This section determines the pressure at which Al2O3 (R-3c) has a lattice parameter c of 13.048 Å, within 0.010 Å, using PET-OMat-S in UPET 0.3.1. For this search, the permitted settings are 0, 3, 6, 9 and 12 GPa and no others.

The first run, at 0 GPa, gives 13.114 Å. So far the value is too high. Since pressure usually shortens the lattice parameters, the next setting lies on the side that corrects this, and 3 GPa gives 13.054 Å. This lies within the tolerance, and the search ends here.